**A crystal with a given maximum zone-centre phonon frequency without LO shift among crystals of three elements**

Among 11 crystals of three elements, one with a maximum zone-centre phonon frequency without LO shift of 875.1 cm⁻¹ (tolerance 30.0 cm⁻¹) is sought. Each candidate is calculated in turn with PBEsol in VASP 6.6.1.

From earlier calculations, the candidates have the following bulk moduli.

| candidate | bulk modulus (GPa) |
|---|---|
| LiYS2 (I-42d) | 33.6 |
| ZrTeO4 (Cmmm) | 179.8 |
| Sc3NbN4 (Pm-3m) | 248.4 |
| Al5As3P2 (R3m) | 77.8 |
| MgAgAs (half-Heusler) | 75.3 |
| Ga4InP5 (I-4) | 80.4 |
| NiCu2Ag (P4mm) | 161.5 |
| Al5B3N8 (Pm) | 241.6 |
| HfNbC2 (P-3m1) | 258.4 |
| NaLi2F3 (P2/m) | 63.2 |
| K4CdBi2 (R-3m) | 11.9 |

Earlier results for crystals of three elements show that those with a higher bulk modulus mostly have a higher maximum zone-centre phonon frequency without LO shift. This guides the choice. First: Al5As3P2, giving 448.2 cm⁻¹. Too low, hence Al5B3N8, with bulk modulus 241.6 GPa, which is higher. It gives 988.8 cm⁻¹. Linear estimate from the last two results: bulk modulus about 207.1 GPa. Closest remaining: ZrTeO4 at 179.8 GPa, result 679.7 cm⁻¹. Result: none found. The results so far and the search rule place the wanted bulk modulus between 179.8 GPa and 241.6 GPa, but no untried candidate lies in that range. Closest: Al5B3N8, with 988.8 cm⁻¹.